**Mg2Ni (P6_222): biaxial strain in the (11-20) plane needed for a given volume per atom**

Mg2Ni (P6_222), volume per atom. Want 16.81 Å³, within 0.02 Å³. Will scan biaxial strain in the (11-20) plane. PBEsol calculations in VASP 6.6.1. The available settings are -1, -0.5, 0, +0.5 and +1 %. Nothing in between can be run.

At 0 % the value is 16.62 Å³. +1 % is next, because stretching a crystal usually gives it more volume and the value so far is too low. It gives 16.85 Å³.

The target sits between 0 % and +1 %. So +0.5 % next. Value: 16.73 Å³. Target 16.81 Å³ sits between +0.5 % and +1 %. No available setting in between. Neither result is within the tolerance. Closest: +1 %, 16.85 Å³. Straight-line estimate for the target: about +0.83 %.